At what biaxial strain in the (0001) plane does the strain normal to the plane of MgZnO2 (P3m1) come to 0.75 %, within 0.20 %? To answer this, we ran calculations with rigid-ion Morse in LAMMPS 22 Jul 2025 at a sequence of settings. Only the settings -1, -0.5, +0.5 and +1 % were available for runs, and no values between them have been computed.

We began at -1 % and obtained 1.41 %.

Since a crystal that is stretched in a plane usually gets thinner across it, and the value found so far was too high, the search shifted to -0.5 %, where the result was 0.73 %.

The result matches the target of 0.75 % within the tolerance, and with two runs made the search was finished.